# Surface energy among films with (10-10) faces that contain magnesium

We looked for a crystal among 11 films with (10-10) faces that contain magnesium whose surface energy is 0.82 J/m², with a tolerance of 0.02 J/m². Each candidate was calculated in turn with PET-OMat-S in UPET.

Earlier calculations give us the mean nearest-neighbour distance of each candidate, listed in the following table.

```
candidate          crystal structure    film  mean nearest-neighbour distance (Å)
MgTe(10-10)                NiAs type  11.0 Å                                 2.94
MgAl(10-10)                     R-3m   8.8 Å                                 2.86
Mg5In(10-10)                   P-62m   9.6 Å                                 3.09
Mg2CdO3(10-10)                 P-3m1  10.8 Å                                 2.05
Mg2Zn3CdO6(10-10)               P31m   5.0 Å                                 1.94
Mg2PtSi(10-10)              P6_3/mmc   3.7 Å                                 2.43
Mg2SnS3(10-10)                 P-3m1  16.4 Å                                 2.55
MgGaAu2(10-10)              P6_3/mmc  11.4 Å                                 2.68
YMg2(10-10)                 P6_3/mmc  10.4 Å                                 3.11
MgS(10-10)                    P6_3mc  10.5 Å                                 2.38
Mg2Zn(10-10)                   P-62m  18.5 Å                                 2.87
```

Among films with (10-10) faces that contain magnesium, earlier results show that a lower surface energy is mostly found where the mean nearest-neighbour distance is larger. This guided our choice. The first candidate is Mg5In(10-10), and its surface energy comes out as 0.66 J/m². The value is below the target, so we picked MgTe(10-10), which has a smaller mean nearest-neighbour distance (2.94 Å). Its result is 0.38 J/m². This goes against the rule of thumb: MgTe(10-10) takes us further from the target. Clearly the mean nearest-neighbour distance does not decide everything, so we continued. With the result too low, I selected Mg2SnS3(10-10), which has a smaller mean nearest-neighbour distance of 2.55 Å. It yielded 0.63 J/m². From a straight line through the last two results, the target lies at a mean nearest-neighbour distance of about 2.25 Å. The nearest candidate left is MgS(10-10), with 2.38 Å, giving 0.84 J/m². This matches 0.82 J/m² within the tolerance, so the search is over.